To find the biaxial strain in the (0001) plane that brings the volume per atom of MgCN2 (R-3m) to 10.61 Å³ (within 0.03 Å³), a series of r2SCAN calculations was run in VASP. Runs are available only at -1.2, 0, +1.2 and +2.4 %.

At +1.2 %, the starting point, the result is 11.03 Å³. Current result: too high. It is known that stretching a crystal usually gives it more volume. That points to 0 %, which gives 10.81 Å³. Drawing a straight line through the last two results puts the target near -1.1 %. At -1.2 %, the nearest setting available, the result is 10.59 Å³. This lies within tolerance of the target of 10.61 Å³, and the search ends after three runs.